Searching among tin interstitials for a chosen defect formation energy

The search here runs through 9 tin interstitials, looking for a defect formation energy of 0.35 eV within 0.03 eV. Each candidate is calculated in turn with PBE+D3(BJ), using VASP. Each candidate's maximum shift of a host atom has been calculated before, and the values are listed below.

```
candidate	crystal structure	defect	max. shift of a host atom (Å)
HfSnSe2S2	P2/m	Sn interstitial, cell of 25 atoms	0.4
ZrSn4S10	P-3m1	Sn interstitial, cell of 46 atoms	0.5
ZrSnTe4	P2/m	Sn interstitial, cell of 25 atoms	0.3
TiSnSe4	P3m1	Sn interstitial, cell of 25 atoms	0.3
NbSnS4	P3m1	Sn interstitial, cell of 25 atoms	0.5
ZnSnSe2	R3m	Sn interstitial, cell of 29 atoms	1.6
TaSnSe4	P2/m	Sn interstitial, cell of 25 atoms	0.4
TiSnSeS3	P3m1	Sn interstitial, cell of 25 atoms	0.4
SnSeS	P3m1	Sn interstitial, +0.8% biaxial strain in the (0001) plane, cell of 28 atoms	0.5
```

Earlier results for tin interstitials show that those with a larger maximum shift of a host atom mostly have a higher defect formation energy as well, which helps guide the choice.

Starting with the Sn interstitial in ZnSnSe2, the calculation gives 0.50 eV. Since the value is above the target, the Sn interstitial in ZrSn4S10 follows, its maximum shift of a host atom of 0.5 Å being smaller. It returns 0.63 eV. Here the Sn interstitial in ZrSn4S10 goes the wrong way, which shows that maximum shift of a host atom is not the whole story. The search continues. Since the value is above the target, the Sn interstitial in ZrSnTe4 follows, its maximum shift of a host atom of 0.3 Å being smaller. It returns -0.24 eV. To bring the value up, a crystal with a larger maximum shift of a host atom is chosen: the Sn interstitial in TaSnSe4, at 0.4 Å. It gives 0.36 eV. This crystal fits, and the search ends here.